Candidate selection for a required shear modulus among crystals that contain phosphorus

This memo sets out a search among 13 crystals that contain phosphorus for a shear modulus of 44.3 GPa within 2.0 GPa, calculating one candidate at a time with PBEsol in VASP.

For each candidate, the volume per atom from previous calculations is tabulated below.

<table>
<tr><th>candidate</th><th>structure</th><th>volume per atom (Å³)</th></tr>
<tr><td>AlIn5As4P2</td><td>Pmm2</td><td>26.261</td></tr>
<tr><td>AlGaIn2P4</td><td>P3m1</td><td>22.749</td></tr>
<tr><td>SrCaPd4P4</td><td>Cmmm</td><td>16.745</td></tr>
<tr><td>BaPCl</td><td>Cc</td><td>29.479</td></tr>
<tr><td>RbTiPBr2</td><td>P-6m2</td><td>28.917</td></tr>
<tr><td>Al3GaSb2AsP</td><td>Pm</td><td>25.094</td></tr>
<tr><td>Na3PS4</td><td>I-43m</td><td>20.689</td></tr>
<tr><td>AlInBiP</td><td>P3m1</td><td>28.431</td></tr>
<tr><td>Al6P5N</td><td>P31m</td><td>18.310</td></tr>
<tr><td>K4Mg4SbP3</td><td>I4mm</td><td>26.353</td></tr>
<tr><td>La4SbP3</td><td>Pm-3m</td><td>28.491</td></tr>
<tr><td>Sr2InPO6</td><td>Fm-3m</td><td>11.403</td></tr>
<tr><td>GaAlP2</td><td>P3m1</td><td>20.286</td></tr>
</table>

In crystals that contain phosphorus, earlier calculations show the shear modulus tending to be lower when the volume per atom is larger. Candidates are chosen with this in mind.

1. Na3PS4 was calculated first and gives 4.7 GPa.
2. This is below the target, so a crystal with a smaller volume per atom was chosen next: Sr2InPO6, whose volume per atom is 11.403 Å³. It gives 97.9 GPa.
3. From the last two results, a linear estimate puts the target at a volume per atom of roughly 16.743 Å³. Among those left, SrCaPd4P4 is nearest with 16.745 Å³. It yielded 54.9 GPa.
4. The last two results, joined by a straight line, point to a volume per atom of about 18.062 Å³. Al6P5N, with 18.310 Å³, is the closest remaining candidate and gives 49.3 GPa.
5. The straight line through the two latest results meets the target at a volume per atom of about 19.707 Å³. Among the remaining crystals GaAlP2, with 20.286 Å³, is closest, and its result is 47.8 GPa.

Outcome: no match found. The guiding rule, taken together with the results so far, places the volume per atom of the required crystal between 20.286 Å³ and 20.689 Å³. No untried candidate lies in that interval. Closest result recorded: GaAlP2, with 47.8 GPa.